Among 9 films with (001) faces that contain silicon, one with an ionisation energy of 5.3 eV, within 0.1 eV, was sought. The ionisation energy was calculated for one candidate at a time with VASP at the HSE06 level. All structures had been relaxed previously, using PBE. From earlier calculations, the following values of band gap are available for the candidates.

```
candidate	crystal structure	film	band gap (eV)
ZrSiO4(001)	I4_1/a	10.6 Å	5.7
Ru2SiGe(001)	P2_1	9.7 Å	0.4
SiGeO4(001)	P2_1/c	9.4 Å	4.4
Si2GeO6(001)	–	8 Å, Ge at the surface	2.9
Si3Ge(001)	Cmcm	7.8 Å, H-capped	1.9
Si(001)	C2/m	17.4 Å, H-capped	1.4
Si2GeN4(001)	P2_1/m	13.6 Å	2.6
HfSi2O6(001)	–	8 Å, Hf at the surface	2.1
Si2SnO6(001)	–	8 Å, Sn at the surface	1.6
```

Since, for films with (001) faces that contain silicon, a larger band gap has mostly been accompanied by a higher ionisation energy in earlier results, candidates are chosen with this in view. ZrSiO4(001) was calculated first, yielding an ionisation energy of 8.5 eV. Since the last result was too high, a candidate with a smaller band gap was taken. For Si2GeO6(001) (2.9 eV), 7.6 eV was obtained. A result above the target was obtained, so Ru2SiGe(001) was selected, having a smaller band gap of 0.4 eV. The calculation gave 4.9 eV. A linear estimate from the last two results placed the target at a band gap of about 0.8 eV. The nearest candidate left was Si(001) (1.4 eV), which gave 5.2 eV. The target of 5.3 eV is met by Si(001), with 5.2 eV. The search required four runs.